# Which pressure gives MoB (Cmcm) the wanted lattice parameter c

The target was a lattice parameter c of 3.078 Å for MoB (Cmcm), within 0.001 Å, reached by varying the pressure. The calculations used r2SCAN in VASP 6.6.1. Runs were possible only at 0, 2.5, 5 and 10 GPa.

A first calculation at 0 GPa returned 3.085 Å. The value so far was too high. Since pressure usually shortens the lattice parameters, the next run used 5 GPa, which gave 3.070 Å.

A straight line through the two latest runs gave about 2.3 GPa for the target, so the next run was at 2.5 GPa, the closest available. It gave 3.078 Å. That met the target of 3.078 Å within the tolerance, which closed the search.

The table below records every run from this study in the order it was carried out.

```
pressure (GPa)  c (Å)
0               3.085
5               3.070
2.5             3.078
```